We seek the biaxial strain in the (100) plane at which As2Se3 (C2/m) has a maximum zone-centre phonon frequency without LO shift of 246.9 cm⁻¹, to within 0.6 cm⁻¹. The answer comes from PBE+D3(BJ) calculations run in the unnamed plane-wave code. Runs can be carried out at -2, -1, 0, +1 and +2 %, and at no other setting.

A first run at 0 % gives 240.8 cm⁻¹. The value so far falls short of the target. To find the direction, a second run is made at +1 %, which gives 238.0 cm⁻¹. A linear estimate from the last two results points to about -2.2 %. The closest setting that can be used is -2 %. It yields 247.2 cm⁻¹. This lies within the tolerance of the target, and the search ends.